**Candidates for a given band gap among crystals that contain arsenic**

The question addressed is which of 12 crystals that contain arsenic has a band gap of 1.0 eV, within 0.1 eV. The band gap is calculated one candidate at a time with HSE06@PBE in GPAW. The structures used here had been relaxed beforehand with LDA.

The mean atomic mass of each candidate is already known and is listed below.

```
candidate           mean atomic mass (u)
Al3As2P (I-4m2)                    43.63
SnAs2O7 (P2_1/c)                   38.05
AlGaInAs3 (Pmn2_1)                 72.72
Al2InSb2As (I-4m2)                 81.20
In4AsP3 (Pmm2)                     78.39
AlIn7As2P6 (Pm)                    72.90
Al2Ga3As5 (Cm)                     63.77
Ga3AlAs4 (P-4m2)                   66.98
GaAl3As4 (Cm)                      56.29
AlIn3As4 (Cm)                      83.89
NaYAsBr (R3m)                      66.68
Al4GaAs5 (Imm2)                    55.23
```

Earlier results for crystals that contain arsenic show that those with a higher mean atomic mass mostly have a smaller band gap. This trend is used to guide the choice of candidates.

A first calculation was made for NaYAsBr, giving 2.7 eV. Since the result was too high, AlIn3As4 was chosen next for its higher mean atomic mass of 83.89 u. A value of 1.0 eV was obtained. The target of 1.0 eV is met by this crystal, so the search is ended here.